Selecting among crystals that contain gallium by formation energy

Calculations with PBE in VASP 6.6.1 are used to search 13 crystals that contain gallium for one with a formation energy of −0.1791 eV/atom, within 0.0400 eV/atom. Only one candidate is calculated at a time. For each candidate, the mean nearest-neighbour distance has been calculated previously. These values are collected in the table.

```
candidate            mean nearest-neighbour distance (Å)
MgGa2SiO6 (P-6m2)                                 1.8373
Ga2In2Sb2AsP (Pm)                                 2.5455
Al2Ga3BP6 (Cm)                                    2.2124
AlGa5As5N (Pm)                                    2.3106
Sc2AlGaN4 (R3m)                                   2.1597
Ga3Ag2 (P-3m1)                                    2.7042
GaIn4As2P3 (I-4m2)                                2.5624
Al2Ga2InSb5 (Imm2)                                2.7082
Al2GaAs2P (Imm2)                                  2.4178
AlGa4As5 (Cm)                                     2.4826
Ga5InSb3P3 (Cm)                                   2.4987
Al2Ga4Bi3P3 (P-4m2)                               2.5262
Sc2GaInN4 (P-42m)                                 2.0559
```

Among crystals that contain gallium, a larger mean nearest-neighbour distance has mostly been found to go with a higher formation energy. The choice of candidates is guided accordingly.

A first calculation is made for Ga3Ag2, giving 0.0523 eV/atom.

A value above the target calls for a crystal with a smaller mean nearest-neighbour distance. The choice falls on Ga2In2Sb2AsP (2.5455 Å), which yields −0.1575 eV/atom.

The crystal sought has thus been found, after two runs.